Looking for the share of N replaced by C that gives ScTi3N4 (Cmmm) a lattice parameter a of 5.961 Å (within 0.002 Å). Using GFN1-xTB in tblite. Settings are limited to 0, 6.25, 12.5 and 25 %. Other values cannot be run.

At 12.5 % the value is 5.938 Å. Under the target. A second setting is needed, 0 %. Result is 5.912 Å. By a straight line through the last two points, the target lies at about 23.6 %. The run at 25 %, the closest setting available, gives 5.962 Å. The result is within the tolerance. The search is finished after three runs.